This search looks for the pressure that gives SiGe2 (C2/m) a density of 4.285 g/cm³, within 0.020 g/cm³. All runs use GFN1-xTB in tblite. The available settings are 0, 2, 4 and 8 GPa. No others can be run.

Run 1, at 0 GPa: 4.078 g/cm³. Pressure raises the density. The value so far is too low. So 4 GPa is tried next. It gives 4.275 g/cm³. This is within the tolerance. The search ends here.